Here is our question. Which of 14 crystals of three elements has a longitudinal speed of sound of 3.63 km/s, within 0.10 km/s? We calculate the longitudinal speed of sound for one candidate at a time, using PET-OMat-S in UPET. Earlier calculations give the mean nearest-neighbour distance of each candidate. The table below lists these values.

\begin{tabular}{lrr}
\hline
candidate & structure & mean nearest-neighbour distance (Å) \\
\hline
CoAuTe4 & P2\_1/c & 2.611 \\
TaNb2W3 & P1 & 2.767 \\
AlAgTe2 & I-42d & 2.699 \\
CoPt7Si8 & Pm & 2.389 \\
Y3Sc4N7 & C2/m & 2.299 \\
AgPdSn & I4/mmm & 2.787 \\
Ti2MnFe & P4/mmm & 2.570 \\
Ta4NiPt & I422 & 2.633 \\
Al5CoAg2 & P-3m1 & 2.672 \\
ZrWO5 & Pm & 1.933 \\
FeCo6Pt7 & C2/m & 2.659 \\
HfW2N3 & P2/m & 2.172 \\
TiIrSi2 & Pmn2\_1 & 2.490 \\
PdReS4 & Imma & 2.387 \\
\hline
\end{tabular}

The mean nearest-neighbour distance is a good guide here. For crystals of three elements, earlier results show that a larger mean nearest-neighbour distance mostly means a lower longitudinal speed of sound. We choose candidates with this in mind.

1. Let us begin with Al5CoAg2. Its longitudinal speed of sound is 4.84 km/s.
2. This result is too high. So we pick a crystal with a larger mean nearest-neighbour distance. We choose AgPdSn, whose mean nearest-neighbour distance is 2.787 Å. It gives 3.67 km/s.

This crystal fits. The search is over.